Our task is to find the biaxial strain in the (001) plane at which TiSi2O6 (C222) has a strain normal to the plane of 2.110 %, within 0.200 %. We shall do this by running MACE-MPA-0 calculations in MACE. We are limited to a fixed set of settings here, namely -1.5, -0.75, +0.75 and +1.5 %, so no other values can be chosen.

We begin at +1.5 %, which gives −1.998 %. So far the value is too low. Since a crystal that is stretched in a plane usually gets thinner across it, the next setting to try is +0.75 %, which gives −0.995 %. Fitting a straight line to the last two runs puts the target at about −1.57 %. Running at the nearest available setting, −1.5 %, we obtain 1.976 %. That falls within the tolerance, and the search is complete.